I was looking for one among 10 crystals that contain gallium with a volume per atom of 27.88 Å³, to within 0.60 Å³. Each candidate was calculated in turn in VASP using LDA.

Here is the mean atomic mass for each candidate, which was known beforehand.

```
candidate,mean atomic mass (u)
GaSn2 (fluorite),102
Ga3AsP2O12 (C2),30
GaInSbAs (P3m1),95
ScGa2PO7 (Cm),30
GaSe (P6_3/mmc),74
YGaBiN3 (P3m1),68
AlGaO3 (Cm),29
AlGa3As3P (Pm),61
Al2Ga3As2P3 (R3m),51
Ti2GaC (P6_3/mmc),44
```

For crystals that contain gallium, a higher mean atomic mass had mostly gone with a larger volume per atom in earlier results. I chose candidates with that in mind.

The search began with Al2Ga3As2P3, for which I got 20.79 Å³. The result was below the target, so the next candidate needed a higher mean atomic mass. I chose GaSe (74 u), which gave 23.49 Å³. The result fell short, so the next pick was GaInSbAs, which has a higher mean atomic mass (95 u). That gave 27.63 Å³. The result was within the tolerance, so the search among the crystals ended here after three runs.